One at a time, 17 crystals that contain yttrium are examined with MACE-MPA-0 in MACE 0.3.16 to find a crystal whose longitudinal speed of sound comes to 6.9 km/s, within 0.1 km/s.

Earlier calculations provide the mean nearest-neighbour distance of each candidate, as listed below.

| candidate | mean nearest-neighbour distance (Å) |
|---|---|
| YGa2 (P6/mmm) | 2.691 |
| Y2PTe2O (P-3m1) | 2.659 |
| YSc4In3N8 (Pm) | 2.270 |
| YWO4 (Cmmm) | 2.038 |
| LaYSc2O6 (P-6m2) | 2.128 |
| YTlGe (Cmcm) | 3.026 |
| YScGa2O6 (P2_1/c) | 1.931 |
| La2YScO6 (P2_1/c) | 2.195 |
| LuYAl2O6 (Pm) | 1.939 |
| Y2Si2O7 (C2/m) | 1.758 |
| YAl2 (cubic Laves) | 2.946 |
| LiYCu4 (F-43m) | 2.675 |
| Y6FeCu3 (P-6) | 2.816 |
| La2YCu3O6 (C2/m) | 1.965 |
| YTaSiGe (Pmc2_1) | 2.625 |
| Y3Sb2P (Immm) | 2.948 |
| GdYO2 (R3m) | 2.272 |

For crystals that contain yttrium, earlier work suggests a general tendency: where the mean nearest-neighbour distance is larger, the longitudinal speed of sound is mostly lower. The search makes use of this.

1. The first calculation, for YTaSiGe, yields 5.3 km/s.
2. The result falls short of the target, and the search turns to a smaller mean nearest-neighbour distance. The choice is LaYSc2O6, at 2.128 Å, which yields 6.9 km/s.

This is the crystal the search was meant to find, and it took two runs to reach it.